Here we have 11 point defects in crystals that contain molybdenum, and we want the one whose substitution energy is 2.998 eV, give or take 0.100 eV. The substitution energy of each candidate gets calculated with PET-OMAD-S in UPET, one after the other.

Here is the change in volume per atom for every candidate, taken from earlier calculations:

```
candidate  crystal structure                                                                 defect  change in volume (%)
MoN                 P6_3/mmc                                             In-doped, cell of 32 atoms                   1.8
NbWMoC3                 P3m1                                              B-doped, cell of 24 atoms                   0.8
TiNb2Mo4                Fmm2                                             Sn-doped, cell of 28 atoms                   0.7
Ti3Al8Mo                Imm2                                             Hg-doped, cell of 24 atoms                   1.3
KMo3Se3               P6_3/m                                              S-doped, cell of 28 atoms                  -0.5
Mo3Si5Ge                Fmm2                                             As-doped, cell of 27 atoms                   0.8
TaWMoP3                 P3m1                                             Zr-doped, cell of 24 atoms                   1.2
Ti4Mo4C5                  Cm                                             Mg-doped, cell of 26 atoms                   0.8
InMo6As                 Pm-3                                             Si-doped, cell of 32 atoms                  -1.5
ReMoO6                  P4mm                                              V-doped, cell of 32 atoms                  -0.8
Ta3WMo3                  R3m  Nb-doped, −2.25% biaxial strain in the (0001) plane, cell of 28 atoms                   0.0
```

So for point defects in crystals that contain molybdenum, earlier results say the change in volume per atom and the substitution energy mostly rise together. A larger change in volume per atom tends to mean a higher substitution energy, and we pick on that basis. Starting with Mg-doped Ti4Mo4C5, we get a substitution energy of 1.934 eV. The result lies below the target. The next candidate therefore has a larger change in volume per atom, namely In-doped MoN at 1.8 %, and gives 3.030 eV. So this is the crystal we were looking for.